We determine the biaxial strain in the (001) plane at which the mean nearest-neighbour distance of NiCu2O4 (Imma) reaches 1.928 Å to within 0.001 Å, using PBE calculations performed with VASP. In the present work, only the settings -1.5, -1, -0.5 and 0 % were accessible to calculation.

A first calculation is made at -1 %, giving 1.925 Å.

The current value is too low. As stretching a crystal usually moves its atoms apart, the appropriate next setting is -0.5 %, for which the calculation returned 1.928 Å. This value lies within the tolerance, and the search therefore ends after two runs.